The task: find the pressure at which NaYS2 (R-3m) has a Poisson's ratio of 0.2401, give or take 0.0010. Each trial is a PBEsol calculation run in VASP 6.6.1. The available settings are limited to 0, 0.5, 1 and 2 GPa.

Run one is at 1 GPa and yields 0.2375.

Since the result is too low and one point says nothing about the trend, we also try 0.5 GPa. This gives 0.2351.

Drawing a straight line through the last two points, we expect the target near 1.54 GPa. We run the closest setting, 2 GPa, and get 0.2429.

Neither 1 GPa nor 2 GPa gives a result within the tolerance, although the target of 0.2401 lies between them and they are neighbouring settings. The nearer one is 1 GPa, at 0.2375. If we join the two results with a straight line, the target is reached at about 1.48 GPa.